**Matching of a target band gap within a set of crystals that contain silver**

A band gap of 1.06 eV, within 0.09 eV, is sought among 11 crystals that contain silver. For this purpose, the candidates are calculated individually with GPAW at the MS2 level.

The mean nearest-neighbour distance of each candidate, known from earlier calculations, is listed in the following table.

| candidate | structure | mean nearest-neighbour distance (Å) |
|---|---|---|
| AgHg | CsCl type | 2.899 |
| ScAgO2 | R-3m | 2.081 |
| LuAgO2 | R-3m | 2.100 |
| AgTe | zinc blende | 2.680 |
| Ag3BrCl2 | P-6m2 | 2.794 |
| Ag2S | antifluorite | 2.666 |
| AgBr | rock salt | 2.882 |
| CuAg | WC type | 2.694 |
| AlGaAg2S4 | I-4 | 2.340 |
| ScAg | CsCl type | 2.951 |
| Ag2SiF6 | Fm-3m | 1.937 |

For crystals that contain silver, a larger mean nearest-neighbour distance has been found in earlier results to go mostly with a smaller band gap, and the selection was guided accordingly.

Starting with Ag2SiF6, a value of 2.45 eV is obtained.

With the result above the target, AlGaAg2S4 is selected next for its larger mean nearest-neighbour distance of 2.340 Å. This yields 1.80 eV.

A straight line through the last two results places the target at a mean nearest-neighbour distance of about 2.799 Å. Of the remaining candidates, Ag3BrCl2 (2.794 Å) comes closest and gives 0.99 eV.

This is within the tolerance of the target, 1.06 eV, and this crystal is therefore identified as the one sought. The search ended after three runs.